Using LDA in SIESTA, we calculate the minimum direct gap of 10 crystals of space group Cmcm one by one until a value of 0.9 eV, within 0.1 eV, is found.

Earlier calculations provide the volume per atom of every candidate. These values are collected in the following table.

```
candidate,volume per atom (Å³)
Pb3SO6,17.1
BaBiClO2,20.8
Sn2IF3,20.8
NaMgF3,10.4
MgS,18.9
InI,33.7
CdSO4,11.7
LiCuO,11.9
BaZnSO,18.5
PbTe,32.3
```

Earlier results for crystals of space group Cmcm show that those with a larger volume per atom mostly have a smaller minimum direct gap. We use this to guide the choice among the candidates.

Our first calculation is for LiCuO, and the result is 1.2 eV.

We are above the target, so a crystal with a larger volume per atom comes next. For Pb3SO6, with 17.1 Å³, the value is 2.3 eV.

Contrary to the rule of thumb, Pb3SO6 takes us further from the target. The volume per atom evidently does not decide the matter alone, and we continue. To bring the value down, the next candidate is BaBiClO2, with a larger volume per atom, namely 20.8 Å³. Its result is 3.3 eV.

With BaBiClO2 the value moves away from the target, which shows that the volume per atom is not the only factor. We carry on with the search. Since the value is too high, we choose PbTe, which has a larger volume per atom of 32.3 Å³. The calculation yields 0.9 eV.

The result agrees with the target within the tolerance, so the search ends with this crystal.